At which strain along [1-100] under uniaxial stress would the minimum direct gap of Zn3Cd3Te4Se2 (P3m1) come to 0.64 eV, within 0.01 eV? This was determined by GLLB-SC calculations in GPAW. Structural relaxation had been done earlier with PBE, and those structures were used as input. Runs were possible only at the following settings: 0, +1, +2 and +3 %.

At 0 %, the first run gave 0.67 eV. A value that was too high came from the first run, which had used the setting at the end of the range. The search therefore continued with +2 % on the only side left, and this run gave 0.61 eV.

From the last two runs, a linear estimate placed the target near +1.0 %. The nearest available setting, +1 %, gave 0.64 eV. The tolerance was met at this point, and the search ended.